### Screening crystals that contain carbon for a given maximum zone-centre phonon frequency without LO shift

Which of 14 crystals that contain carbon has a maximum zone-centre phonon frequency without LO shift of 1261 cm⁻¹, within 30 cm⁻¹? Candidates are calculated one at a time with PET-OMat-S in UPET.

For each candidate, the mean nearest-neighbour distance is already known from earlier calculations and is shown in the table.

```json
[
  {"candidate": "Si2Ge3Sn2C (Amm2)", "mean nearest-neighbour distance (Å)": 2.27},
  {"candidate": "LuScC3N6 (Cm)", "mean nearest-neighbour distance (Å)": 1.41},
  {"candidate": "V2SiC (R-3m)", "mean nearest-neighbour distance (Å)": 2.17},
  {"candidate": "ScGa3C3 (P6_3/mmc)", "mean nearest-neighbour distance (Å)": 2.10},
  {"candidate": "NbVCN (Pmm2)", "mean nearest-neighbour distance (Å)": 2.16},
  {"candidate": "ZrV2C (Cmcm)", "mean nearest-neighbour distance (Å)": 2.28},
  {"candidate": "ZrTi2CN2 (P3m1)", "mean nearest-neighbour distance (Å)": 2.18},
  {"candidate": "TaNb4C5 (C2/m)", "mean nearest-neighbour distance (Å)": 2.23},
  {"candidate": "LuFe2B2C (I4/mmm)", "mean nearest-neighbour distance (Å)": 1.86},
  {"candidate": "Cr4Sn2CN (P-3m1)", "mean nearest-neighbour distance (Å)": 2.21},
  {"candidate": "Ta3Si3Ge5C (P3m1)", "mean nearest-neighbour distance (Å)": 2.33},
  {"candidate": "Zr2NbC (P6_3/mmc)", "mean nearest-neighbour distance (Å)": 2.50},
  {"candidate": "Si3Ge8C (Pm)", "mean nearest-neighbour distance (Å)": 2.29},
  {"candidate": "Ge5C3 (P-43m)", "mean nearest-neighbour distance (Å)": 2.10}
]
```

The choice was guided by earlier results for crystals that contain carbon, in which a larger mean nearest-neighbour distance mostly comes with a lower maximum zone-centre phonon frequency without LO shift.

ZrTi2CN2 is calculated first. Its maximum zone-centre phonon frequency without LO shift is 621 cm⁻¹. Too low a value calls for a smaller mean nearest-neighbour distance. The next candidate, LuFe2B2C with 1.86 Å, gives 1282 cm⁻¹. With this result the search is complete: this crystal is the one required.